We want the film height of NbWS4 (single layer) to come to 3.088 Å, within 0.006 Å, and ask which biaxial strain in its plane achieves this. The answer comes from GFN1-xTB calculations in tblite. We can carry out runs at -1.5, 0, +1.5 and +3 % and at no other settings.

At 0 %, the starting point, the result is 3.171 Å.

We are above the target, and one run cannot show the way. A second run, at −1.5 %, gives 3.209 Å.

By a straight-line estimate from the two latest runs, we need about +3.3 %. The closest setting is +3 %, which gives 3.088 Å.

This meets the tolerance, and no further runs are needed.